Target: a change in volume per atom of −7.21 % for Mg5ZnO6 (P31m), within 2.00 %. To get there, the pressure is changed and each run is calculated in VASP 6.6.1 with PBEsol. Runs can be done only at 5, 10, 15 and 20 GPa.

Run 1, at 20 GPa, yields −16.53 %.

Too low on the first run, which already used an extreme setting. The remaining choices all lie on one side. Trying 10 GPa: −12.16 %.

Continuing past the last setting, 5 GPa is tried and yields −3.91 %.

Neighbouring settings 5 GPa and 10 GPa bracket −7.21 %, and neither result is within the tolerance. So no setting is found. 5 GPa comes closest with −3.91 %. Interpolating linearly gives about 7.0 GPa for the target.